For YSc2InN4 (P2/m) I look for the strain along [001] under uniaxial stress that brings the uniaxial stress to −1.56 GPa within 0.30 GPa. The runs are PBE calculations done in VASP 6.6.1. I can only run calculations at the following settings: -1, -0.5, +0.5 and +1 %.

At +1 % the result is 2.86 GPa. So far the result is too high. It is known that more stretching needs more tensile stress. This points me to −0.5 %, and that run gives −1.49 GPa. The result falls inside the tolerance, and I stop the search at this point.